Among 9 crystals that contain mercury, a crystal with a Fermi velocity of 3.77 ×10⁵ m/s ± 0.30 ×10⁵ m/s is sought. Candidates are calculated one by one with WC in GPAW.

Known mean atomic mass of the candidates:

```
candidate	mean atomic mass (u)
LiHg (CsCl type)	103.8
HgO (CsCl type)	108.3
YHg (R-3m)	144.7
LiMg2Hg (Heusler)	64.0
ZrHg3 (Cu3Au type)	173.2
GaHgSe2 (R-3m)	107.1
ZrCu2Hg (Heusler)	104.7
YHg (rock salt)	144.7
Hg2C (antifluorite)	137.7
```

In earlier results for crystals that contain mercury, mean atomic mass and Fermi velocity mostly move in opposite directions, with a higher mean atomic mass corresponding to a lower Fermi velocity. Candidates are chosen accordingly. LiMg2Hg is taken first. Result: 11.09 ×10⁵ m/s. This is too high, so a crystal with a higher mean atomic mass is next: Hg2C, with a mean atomic mass of 137.7 u. It gives 4.65 ×10⁵ m/s. Since the result exceeds the target, the search turns to YHg (rock salt), whose mean atomic mass is higher, at 144.7 u. Its result is 3.89 ×10⁵ m/s. With a deviation from 3.77 ×10⁵ m/s inside the tolerance, this crystal is the one sought.